The maximum zone-centre phonon frequency without LO shift is to be calculated with LDA in SIESTA, one crystal at a time, until one of 14 crystals of space group Immm is found with a value of 295.10 cm⁻¹, within 20.00 cm⁻¹.

The volume per atom of each candidate is known from earlier calculations and is listed in the table below.

| candidate | volume per atom (Å³) |
|---|---|
| NbMo3 | 15.62 |
| KIn2Cl3 | 29.16 |
| KAg2Cl3 | 21.76 |
| SnPb2S3 | 24.64 |
| Na2NiO2 | 11.65 |
| AgAu2 | 16.58 |
| Sc2InN3 | 11.42 |
| SnPb2Se3 | 27.52 |
| IrP4 | 14.86 |
| RhP4 | 14.61 |
| YSc2N3 | 11.98 |
| Sc2GaN3 | 10.45 |
| NiRu2 | 12.17 |
| Nb3RuO8 | 11.15 |

A guide for the search comes from earlier results for crystals of space group Immm. Within this group, a larger volume per atom mostly goes with a lower maximum zone-centre phonon frequency without LO shift.

NbMo3 is calculated first, and its maximum zone-centre phonon frequency without LO shift is 275.05 cm⁻¹. Because the last result falls short of the target, RhP4 is taken next for its smaller volume per atom of 14.61 Å³. Its result is 296.73 cm⁻¹. The result matches the target of 295.10 cm⁻¹ within the tolerance, and this crystal is the one sought. The search ends after two runs.